# The density across crystals that contain silicon and the choice of a candidate

We search 12 crystals that contain silicon for a crystal with a density of 6.3 g/cm³, accepting deviations up to 0.3 g/cm³. Each candidate is calculated separately with MACE-MPA-0 in MACE.

For every candidate the mean atomic mass is known in advance, and it is given in the table below.

| candidate | mean atomic mass (u) |
|---|---|
| CoNiIrSi6 (Imm2) | 53.15 |
| Ni3Ru5Si2Ge2 (Pm) | 73.57 |
| Si3P4 (Fd-3m) | 29.74 |
| Si2Ge2SnC (Imm2) | 55.36 |
| Si5Ge2PbC4 (R3) | 45.08 |
| EuSi2 (P4_132) | 69.38 |
| SnSiO4 (P-3m1) | 35.13 |
| MgCdSi2As2P2 (P-4) | 50.58 |
| SiGeSn2O8 (I-4) | 38.84 |
| Co5Pt3SiGe3 (P3m1) | 93.82 |
| BeSiAs2 (I-42d) | 46.74 |
| SiSnN2O (Cc) | 38.16 |

Earlier results for crystals that contain silicon show that those with a higher mean atomic mass mostly also have a higher density, and this guides the choice of the next candidate.

As the first candidate we take SiSnN2O. Its density comes out at 4.1 g/cm³.

To raise the value toward the target, a crystal with a higher mean atomic mass is chosen next: CoNiIrSi6, at 53.15 u, which gives 6.3 g/cm³.

The crystal therefore matches the target within the tolerance and is the one the search was looking for.